For WSiO5 (Pm), the question was at which biaxial strain in the (001) plane its band gap would equal 2.661 eV, within 0.004 eV. It was answered with rev-vdW-DF2 calculations run in CP2K 2026.2. The settings open to the runs were limited to 0, +0.5, +1 and +1.5 %.

A first run was made at 0 %, giving 2.748 eV. Because the first run had already used an extreme setting and its value was too high, the search could only move in one direction. The next run used +0.5 %, which gave 2.734 eV. Still short of the target, the search went further in the same direction, to +1 %. The value there was 2.701 eV. From the last two runs, a linear estimate placed the target near +1.61 %. The closest setting that could be used was +1.5 %, where the value was 2.663 eV. Since this lay within the tolerance, the search was complete.